The question is which of 9 crystals that contain tin has a formation energy of -1.25 eV/atom, within 0.04 eV/atom. The formation energy is calculated with PBE+D3(BJ) in GPAW 26.7.0, one candidate at a time. The mean atomic mass is already known for every candidate, as listed below.

| candidate | mean atomic mass (u) |
|---|---|
| TiSn3S8 (Pm) | 55.0 |
| VSn2Se3S3 (P3m1) | 69.1 |
| Nb3SnS8 (R3m) | 54.5 |
| Zr3SnS8 (P-3m1) | 54.1 |
| SnSb2O6 (R3) | 50.9 |
| Sn2Se3S (P2/m) | 84.4 |
| WMo2SnTe8 (Pm) | 126.3 |
| SnTe (R-3m) | 123.2 |
| Ta2SnS6 (C2/m) | 74.8 |

Looking at earlier results for crystals that contain tin, the ones with a higher mean atomic mass mostly show a higher formation energy, so the mean atomic mass serves as a guide in the choice.

For Sn2Se3S, the first one tried, the formation energy is -0.41 eV/atom. To bring the value down, the next candidate needs a lower mean atomic mass. That is SnSb2O6, with 50.9 u, which gives -1.27 eV/atom. So this crystal is the one, found after two runs.